**A target elastic constant C13 among crystals that contain aluminium**

Calculations with MACE-MPA-0+D3(BJ) in MACE 0.3.16 are run on one candidate at a time to find which of 9 crystals that contain aluminium has an elastic constant C13 of 59.0 GPa, within 4.0 GPa. The table below shows the formation energy of every candidate, as known from earlier calculations.

```
candidate,structure,formation energy (eV/atom)
Al2PN,P-6m2,-0.105
Ce2AlGaO6,R-3,-3.110
LuYAl2O6,P-3m1,-3.510
Al2CuAgSe4,I-4,-0.583
LaScAlBiO6,R3,-3.056
Y2AlGa2N5,R-3m,-0.957
Al2SeS,P3m1,-0.766
Al2AsPO8,I-4,-2.483
Al2CdSnO6,P-3m1,-2.242
```

The choice of candidates followed a trend seen in earlier results for crystals that contain aluminium, where a higher formation energy mostly comes with a lower elastic constant C13.

The search begins with Al2PN, and the calculation gives 15.6 GPa. To bring the value up, the search turns to Y2AlGa2N5, which has a lower formation energy of -0.957 eV/atom. Its result is 102.8 GPa. The last two results, joined by a straight line, point to a formation energy of about -0.529 eV/atom. Since Al2CuAgSe4 comes nearest among those left, with -0.583 eV/atom, it is calculated next and gives 57.3 GPa. This crystal is the one that was looked for, and the search stopped here.